Search among crystals that contain magnesium for a specified band gap

Among 9 crystals that contain magnesium, the one with a band gap of 4.86 eV, within 0.10 eV, was sought. The band gap was calculated for one candidate at a time at the HSE06@PBE level with GPAW. The atomic positions and cell parameters had been optimized with r2SCAN before these calculations were performed.

For each candidate, the mean atomic mass is already known and is given in the table below.

| candidate | mean atomic mass (u) |
|---|---|
| MgZn3Si2Ge2O12 (P1) | 30.69 |
| MgGeSb2 (Pna2_1) | 85.11 |
| Mg6Te4SeS (P3) | 63.94 |
| Mg6TeSe3S2 (P3m1) | 47.87 |
| Mg2HfGeO6 (Cc) | 39.57 |
| MgCN2 (R-3m) | 16.08 |
| MgGeN2 (P3m1) | 31.24 |
| MgSiO3 (R-3c) | 20.08 |
| Mg3TeSeS (P3m1) | 51.92 |

Earlier results for crystals that contain magnesium show that those with a higher mean atomic mass mostly have a smaller band gap. This trend was used to guide the choice of candidates. Initially, Mg6TeSe3S2 was calculated, and its band gap was found to be 2.14 eV. Since the value fell short of the target, MgSiO3, with a lower mean atomic mass of 20.08 u, was calculated next, yielding 5.69 eV. Fitting a straight line to the last two results pointed to a mean atomic mass of about 26.58 u. Next was MgZn3Si2Ge2O12, with 30.69 u, the nearest available. Result: 4.91 eV. With this value, the crystal sought was found, and no further candidates were examined.